The question in this section is which of 12 crystals that contain platinum has a density of states near the Fermi level of 0.32 states/eV per atom, to within 0.02 states/eV per atom. The density of states near the Fermi level was calculated one candidate at a time with HSE06 in VASP 6.6.1. The geometries come from an earlier relaxation with r2SCAN.

The mean atomic mass was already available for all the candidates and is listed below.

| candidate | structure | mean atomic mass (u) |
|---|---|---|
| Co3PtSi4 | R3 | 60.53 |
| Pt2TeSe | P4/mmm | 149.18 |
| Ni2PtSi4 | R-3m | 60.69 |
| PtS | wurtzite | 113.57 |
| TiPtSiGe | Pmn2_1 | 85.92 |
| PtTe | NiAs type | 161.34 |
| PtS | zinc blende | 113.57 |
| ZrTi2PtSi4 | Pm | 61.80 |
| AuPt3 | Cmmm | 195.55 |
| PtW3 | Pm-3n | 186.65 |
| PtWMo2 | Amm2 | 142.71 |
| CoPtO2 | R-3m | 71.50 |

In earlier results for crystals that contain platinum, the mean atomic mass and the density of states near the Fermi level mostly rise together, with a higher mean atomic mass going with a higher density of states near the Fermi level, and this guided the choice. First, PtS (zinc blende) was calculated, and the result is 0.70 states/eV per atom. Since the result is too high, I moved to Co3PtSi4, whose mean atomic mass is lower at 60.53 u, and this gives 0.31 states/eV per atom. As this falls within the tolerance, this crystal is the one sought, and no further crystals were examined.